### Searching crystals that contain cadmium for a target band gap

In this example we had 12 crystals that contain cadmium and wanted to find one with a band gap of 1.1 eV, within 0.1 eV. We calculated the band gap with mBJ in VASP 6.6.1, one candidate at a time. All structures had been relaxed with PBEsol before we ran the calculations described here.

The mean atomic mass of each candidate was known beforehand and is listed below.

```
candidate	structure	mean atomic mass (u)
CdSnSe2	R-3m	97.3
MgZnCd4Te6	Cm	108.7
ZnCdSi2O6	Cm	33.0
Mg3CdSe4	P-43m	62.7
Zn2CdHg7Te10	P1	146.2
Mg2Zn3CdS6	P3m1	45.8
ZnCdTeSe	P3m1	96.1
CdSiO3	C2/m	37.7
Cd4SiS6	Cc	60.9
Cd4Te2SeS	I-42m	102.0
Cd2HgTe2Se	Imm2	126.6
ZnCd2Se3	I-4m2	87.9
```

Among crystals that contain cadmium, a higher mean atomic mass had mostly gone together with a smaller band gap in earlier results. This pattern helped us decide which candidate to try.

The search started with ZnCdSi2O6. The calculation gave 3.0 eV. This was too high, so next we chose a crystal with a higher mean atomic mass: ZnCdTeSe, whose mean atomic mass is 96.1 u. It gave 1.1 eV. Since this matched the target of 1.1 eV closely enough, we had found the crystal we wanted.